# Finding the biaxial strain in the (001) plane that gives AlAs (zinc blende) a wanted band gap

We want the band gap of AlAs (zinc blende) to come to 1.34 eV, within 0.01 eV, by changing the biaxial strain in the (001) plane. Calculations with PBEsol in Elk 10.4.9 show when it does. The choice is limited to -3, -2, -1 and 0 %, the only settings at which runs can be made.

At -1 %, the first result is 1.27 eV.

This is below the target, but one point does not give a direction. A second run at -3 % gives 1.09 eV.

A linear estimate from the last two runs points to about -0.2 %, so we run at 0 %, the closest setting, and get 1.35 eV.

The result is within the tolerance, so no more runs are needed. The search took three runs.